# Worked example: the strain along [001] under uniaxial stress at which PdIr2 (I4/mmm) reaches a given density

We wish to know the strain along [001] under uniaxial stress at which the density of PdIr2 (I4/mmm) comes to 18.38 g/cm³, give or take 0.01 g/cm³. Calculations with PBE, carried out in VASP, will settle the question. The calculations can be carried out only at the following settings: -3, -2, -1 and 0 %.

We begin at -3 % and obtain 18.57 g/cm³. It is known that stretching a crystal usually lowers its density. With the present result too high, that points us towards -1 %, and the calculation there gives 18.44 g/cm³. From a linear estimate, about -0.1 % should hit the target. The closest available setting is 0 %, and its result is 18.38 g/cm³. The target is reached at 0 %, where the value is 18.38 g/cm³, after three runs.